Using GPAW 26.7.0 and HSE06@PBE, we sought the pressure at which the band gap of Al4Sb2AsP (Pm) comes to 1.180 eV, with a tolerance of 0.010 eV. The geometries come from an earlier PBE relaxation. We can run at 0, 1.5, 3 and 4.5 GPa and at no other setting.

The run at 0 GPa comes first and gives 1.318 eV. Since the first run was already at an end of the range and came out too high, all remaining settings lie on one side. 3 GPa is next and gives 1.186 eV. The target, 1.180 eV, is met within tolerance, and the search ends.